We want the biaxial strain in its plane at which W2Mo2SeS7 (single layer) has a mean nearest-neighbour distance of 2.446 Å. A tolerance of 0.001 Å is allowed. The runs use GFN1-xTB in tblite. The setting is limited to a fixed set. It can take 0, +0.5, +1 and +2 %, and nothing in between.

First run: 0 %. Result: 2.432 Å. So far the value is too low. Physics helps here: stretching a crystal usually moves its atoms apart. The next run therefore uses +0.5 % and gives 2.436 Å.

Draw a straight line through the last two points. It hits the target near +1.75 %. The next run is at +2 % and gives 2.446 Å. That is close enough to 2.446 Å. We stop here.